The share of Na replaced by Li at which NaI (rock salt) attains a chosen lattice parameter a

We ask at which share of Na replaced by Li the lattice parameter a of NaI (rock salt) reaches 6.3231 Å, within 0.0300 Å, and answer this with PBEsol calculations in VASP. Runs are available at 0, 25, 75 and 100 % and at no other settings.

The first run, at 75 %, gives 6.0546 Å. The result is below the target, but from one run the direction to take is unclear. A run at 100 % gives 5.9029 Å. The linear estimate based on the last two runs is about 31 %. Running at 25 %, the nearest setting on offer, gives 6.3025 Å. This meets the target of 6.3231 Å within the tolerance, which concludes the search.

The table below lists all of the runs described above, in the order in which they were carried out.

```
share replaced (%),a (Å)
75,6.0546
100,5.9029
25,6.3025
```